# Search among crystals that contain aluminium for a target minimum direct gap

This report covers a search among 13 crystals that contain aluminium for a minimum direct gap of 0.837 eV within 0.100 eV. Each candidate is calculated separately with PBEsol in VASP. The candidates and their mean nearest-neighbour distances, as obtained in earlier calculations, are listed here.

| candidate | mean nearest-neighbour distance (Å) |
|---|---|
| YScAlN3 (Cmmm) | 2.100 |
| AlIn2AsP2 (Cm) | 2.457 |
| Al2BN3 (I-4m2) | 1.764 |
| LaY2AlO6 (P3m1) | 2.178 |
| Al2Ga2GeO8 (Cm) | 1.829 |
| Al3Sb2P (Imm2) | 2.475 |
| LaLuAl2O6 (P2_1/c) | 1.863 |
| SrHfAl2O6 (R32) | 1.953 |
| Al2In4SbP5 (Pm) | 2.468 |
| Al2GaB3N6 (P31m) | 1.645 |
| Sc2AlGaO6 (P-6m2) | 1.939 |
| Al2GaIn2P5 (C2) | 2.397 |
| LaAlS3 (R-3c) | 2.471 |

The choice of candidates follows a trend seen earlier for crystals that contain aluminium. Where the mean nearest-neighbour distance is larger, the minimum direct gap is mostly smaller. Run 1: Al2In4SbP5, 0.266 eV. Since the result is below target, Al2GaIn2P5 is chosen for its smaller mean nearest-neighbour distance of 2.397 Å. It gives 1.772 eV. Linear estimate from the last two points: mean nearest-neighbour distance about 2.441 Å. The closest remaining candidate is AlIn2AsP2, at 2.457 Å, which yields 0.874 eV. This crystal meets the target, and no further candidates need to be checked.